## Screening crystals that contain fluorine for a target band gap on the k-point mesh

The search is for a crystal among 11 crystals that contain fluorine whose band gap on the k-point mesh is 5.1 eV within 0.2 eV. Calculations with PBE+U in VASP are done for one candidate at a time. A gap below 0.1 eV counts as zero.

Values of formation energy known from earlier calculations are listed below for each candidate:

| candidate | structure | formation energy (eV/atom) |
|---|---|---|
| V8Mn2O15F5 | Amm2 | −2.57 |
| NaNi2BiF8 | I422 | −2.54 |
| K2NaMnF6 | I4/mmm | −3.01 |
| KV2InF10 | Pmma | −3.08 |
| NaLi3Mn2F12 | P-3 | −2.88 |
| NaAlFeF6 | Imma | −3.22 |
| CrCuAgF6 | P4_2nm | −2.19 |
| AlNiCuF6 | P321 | −2.69 |
| RbZrNiF7 | Cmcm | −3.40 |
| K2NiCuF6 | P4mm | −2.52 |
| RbCrTlF6 | Imma | −2.74 |

Earlier results for crystals that contain fluorine indicate that those with a higher formation energy mostly have a smaller band gap on the k-point mesh, and the choice was guided by this. A first calculation for NaLi3Mn2F12 yields 3.1 eV. The value is too low. A candidate with a lower formation energy, NaAlFeF6 at −3.22 eV/atom, was calculated next and yields 3.4 eV. This is too low, so a crystal with a lower formation energy is taken next: RbZrNiF7, with a formation energy of −3.40 eV/atom. It gives 5.1 eV. This crystal meets the tolerance and is the one that was looked for.